## GeSn2C (P-4m2): pressure required for a target Fermi velocity

We seek the pressure at which the Fermi velocity of GeSn2C (P-4m2) reaches 3.892 ×10⁵ m/s within 0.008 ×10⁵ m/s, using calculations with PBE in GPAW. Runs exist for 0, 2, 4 and 6 GPa and for no other setting.

Starting at 0 GPa, the result is 3.750 ×10⁵ m/s. The first run used an extreme setting and gave a value below the target, so only settings on one side remain. The next is 4 GPa, which gives 3.895 ×10⁵ m/s. This lies within tolerance, so the search stops after two runs.